To find a crystal among 10 carbon-doped crystals that contain nitrogen with a substitution energy of 1.4 eV (within 0.1 eV), candidates were calculated one after another at the PBEsol level using the unnamed plane-wave code.

Earlier calculations provide the change in volume per atom for every candidate, as summarized below.

| candidate | crystal structure | defect | change in volume (%) |
|---|---|---|---|
| Ge2SnN4 | Imma | C-doped, cell of 28 atoms | 0.876 |
| WN | wurtzite | C-doped, cell of 36 atoms | 0.416 |
| Ca3LiMgB3N6 | R-3m | C-doped, cell of 28 atoms | 1.223 |
| Si3Ge3N8 | Cc | C-doped, cell of 28 atoms | 1.081 |
| Li5NCl2 | R-3m | C-doped, cell of 32 atoms | 2.061 |
| ZrHfTiN3 | Imm2 | C-doped, cell of 30 atoms | 0.514 |
| Ti4MoN5 | C2/m | C-doped, cell of 30 atoms | 0.391 |
| Zr3InN2 | P6_3/mmc | C-doped, cell of 36 atoms | 0.591 |
| V3GeN | Cmcm | C-doped, cell of 30 atoms | 0.240 |
| NaLiAsPN4 | I-4 | C-doped, cell of 32 atoms | 1.273 |

In earlier results for carbon-doped crystals that contain nitrogen, crystals with a larger change in volume per atom mostly had a higher substitution energy as well, which guides the selection here. We began with C-doped WN, whose substitution energy comes out as 1.7 eV. With the result above the target, we turned to C-doped V3GeN, whose change in volume per atom of 0.240 % is smaller, and found 1.4 eV. As this value agrees with 1.4 eV within the tolerance, this is the crystal sought, and the search ends here.